Which of 14 crystals of space group P3m1 reaches a Fermi velocity of 2.0 ×10⁵ m/s, within 0.2 ×10⁵ m/s? We answer this with PBE in Quantum ESPRESSO, calculating one candidate at a time.

From earlier calculations, the mean nearest-neighbour distance of every candidate is known:

| candidate | mean nearest-neighbour distance (Å) |
|---|---|
| TaWCO | 2.0474 |
| NiAuSnBi | 2.6922 |
| NbWCN | 2.2020 |
| TiPbAsN | 2.3273 |
| Co2NiRh | 2.4931 |
| TaWN2 | 1.9773 |
| CoHgAsBr | 2.3934 |
| InAgAuPd | 2.8134 |
| ScBSb2 | 2.4253 |
| MnCoTeSe | 2.5891 |
| PdPtSbI | 2.8008 |
| AlCuPt | 2.5660 |
| Hf2AlCu | 2.7530 |
| HfWCN | 2.2231 |

Earlier results for crystals of space group P3m1 show that those with a larger mean nearest-neighbour distance mostly have a higher Fermi velocity. This guides the choice among the candidates.

NiAuSnBi comes first and gives a Fermi velocity of 7.0 ×10⁵ m/s. Since the value is too high, we move to a smaller mean nearest-neighbour distance and calculate TaWCO (2.0474 Å), which yields 2.0 ×10⁵ m/s. That matches the target of 2.0 ×10⁵ m/s within the tolerance, and the search ends after two runs.